Target: electron affinity of MgO (wurtzite) at 2.90 eV ± 0.01 eV. Variable: thickness of a film with (10-10) faces. Method LDA, program Quantum ESPRESSO 7.5. Relaxation was done separately, with r2SCAN. Runs are available only at 5.7, 8.6, 11.4 and 14.3 Å.

First run at 5.7 Å gives 2.93 eV. Result of the first run is above the target. That run already sat at the limit of the range, so the search can only move one way. 11.4 Å gives 2.85 eV. Target lies between the results at 5.7 Å and 11.4 Å. Next run at 8.6 Å: 2.90 eV. The result is close enough to 2.90 eV. Search ends.